At which pressure does the lattice parameter c of Zn3SO2 (Imm2) reach 4.71 Å, within 0.01 Å? Calculations with PBE in VASP 6.6.1 answer this. The choice is limited to 0, 3, 6 and 12 GPa, since runs are possible only there.

The search starts at 3 GPa, which gives 4.77 Å. The value so far is too high. Since pressure usually shortens the lattice parameters, the next setting is 12 GPa, which gives 4.60 Å. By a straight line through the last two points the target lies at about 6.2 GPa. The run at 6 GPa, nearest to it, gives 4.72 Å. At 6 GPa, with 4.72 Å, the target of 4.71 Å is met after three runs.